## Candidate selection for a required ionisation energy among films with (010) faces

We require a crystal, from 10 films with (010) faces, whose ionisation energy is 5.450 eV (tolerance 0.100 eV). Each candidate is calculated in turn with GPAW at the WC level. Before these calculations, all structures had been relaxed using PBE. For each candidate, the band gap from previous calculations is tabulated below.

```json
[
  {"candidate": "GeO2(010)", "crystal structure": "Pbcn", "film": "8.1 Å", "band gap (eV)": 1.14},
  {"candidate": "Ta2O5(010)", "crystal structure": "Cmmm", "film": "13.1 Å", "band gap (eV)": 0.91},
  {"candidate": "HfTiO4(010)", "crystal structure": "P2_1/c", "film": "9.5 Å", "band gap (eV)": 2.81},
  {"candidate": "Si2GeN4(010)", "crystal structure": "P2_1/m", "film": "7.5 Å", "band gap (eV)": 0.93},
  {"candidate": "Ge2Sb2Te5(010)", "crystal structure": "Cm", "film": "6.1 Å", "band gap (eV)": 0.75},
  {"candidate": "Ge2N2O(010)", "crystal structure": "Cmc2_1", "film": "11.7 Å", "band gap (eV)": 1.77},
  {"candidate": "Pb2O3(010)", "crystal structure": "P2_1/c", "film": "11.5 Å", "band gap (eV)": 0.87},
  {"candidate": "GeSnN2(010)", "crystal structure": "Ima2", "film": "11.7 Å", "band gap (eV)": 0.63},
  {"candidate": "TaNO(010)", "crystal structure": "P2_1/c", "film": "5.1 Å", "band gap (eV)": 0.75},
  {"candidate": "Ga5AsP4(010)", "crystal structure": "Cm", "film": "7.9 Å", "band gap (eV)": 1.19}
]
```

In films with (010) faces, earlier calculations show the ionisation energy tending to be higher when the band gap is larger. Candidates are chosen with this in mind.

1. Pb2O3(010) was calculated first and gives 5.107 eV.
2. Next comes GeO2(010), chosen for its larger band gap of 1.14 eV because the last result was too low, and it yields 7.639 eV.
3. From the last two results, a linear estimate puts the target at a band gap of roughly 0.91 eV. Among those left, Ta2O5(010) is nearest with 0.91 eV. It yielded 5.670 eV.

Outcome: no match found. The guiding rule, taken together with the results so far, places the band gap of the required crystal between 0.87 eV and 0.91 eV. No untried candidate lies in that interval. Closest result recorded: Ta2O5(010), with 5.670 eV.